## Matching a wanted change in volume per atom among point defects in crystals that contain cadmium

Which of 14 point defects in crystals that contain cadmium has a change in volume per atom of 3.2 %, to within 0.2 %? We calculate the change in volume per atom with PBE in VASP, one candidate at a time.

Earlier calculations have already provided the distance to the site's neighbours for all candidates. They are collected in the following table.

```
candidate     crystal structure                                            defect  mean distance to neighbours (Å)
Zn3Cd2Te3Se2                R3m                                           16.7% P                           2.5181
Cd2SeS                     R-3m                                            25% Cl                           2.9000
CdFeO2                     R-3m                                             25% N                           2.2422
CdHg3Te4                  P-43m                                          12.5% As                           2.6292
ZnCdSeS                    P3m1                        Cl-doped, cell of 32 atoms                           2.7260
CdPb2SeS2                  P3m1                        Ga-doped, cell of 24 atoms                           2.8087
Cd2HgS3                    P3m1                        Ga-doped, cell of 24 atoms                           2.3614
Cd                          hcp  2.78% Ag, +2% biaxial strain in the (0001) plane                           3.1751
ZnCdHgTe3                  P3m1                        In-doped, cell of 24 atoms                           2.8968
Cd8Te3SeS4                 P3m1                                             25% P                           2.5200
Ba3Ta2CdO9                P-3m1                        Mo-doped, cell of 30 atoms                           2.0025
Al2CdTe4                    I-4                        Pb-doped, cell of 35 atoms                           3.0346
Be2Cd3S5                    R3m                        Br-doped, cell of 30 atoms                           2.8288
Zn3Cd3Se2S4                P3m1                        Al-doped, cell of 36 atoms                           2.3418
```

Among point defects in crystals that contain cadmium, a larger distance to the site's neighbours has mostly gone together with a larger change in volume per atom in earlier results, and this guides our choice. We begin with Pb-doped Al2CdTe4, for which the calculation gives 2.6 %. Too low, then, and so the next candidate should have a larger distance to the site's neighbours. We take Cd with 2.78% Ag (3.1751 Å) and find 3.1 %. This is the crystal we were looking for, and the search ends here after two runs.